A target volume per atom among crystals of space group P3m1

We searched 10 crystals of space group P3m1 for a volume per atom of 19.2 Å³ (tolerance 0.4 Å³), calculating one candidate after another with SCAN in VASP.

For all candidates the mean atomic mass is already available:

```
candidate	mean atomic mass (u)
YAlO3	32.78
AlGa2As2P	57.87
SiGe3	61.49
Ge5C	62.53
Al2AsP	39.96
Ca2AsI	70.49
TaSiC2	58.26
InBPN	42.65
Al5InN6	27.81
CuAg2Sn	99.50
```

Going by earlier results for crystals of space group P3m1, candidates with a higher mean atomic mass should mostly have a larger volume per atom, so the choice is made on that basis.

For InBPN, the first candidate, the volume per atom is 13.8 Å³.

Below the target, hence a higher mean atomic mass: TaSiC2, with 58.26 u, gives 12.2 Å³.

The rule of thumb fails for TaSiC2, whose result moved away from the target. Clearly the mean atomic mass is not the whole story, and the search continues. Since the value falls short, we chose Ca2AsI, with a higher mean atomic mass of 70.49 u, and obtained 34.3 Å³.

The last two results, taken on a straight line, point to a mean atomic mass near 62.13 u. Next is Ge5C, closest at 62.53 u. It gives 19.4 Å³.

This is the crystal sought, so the search ends here.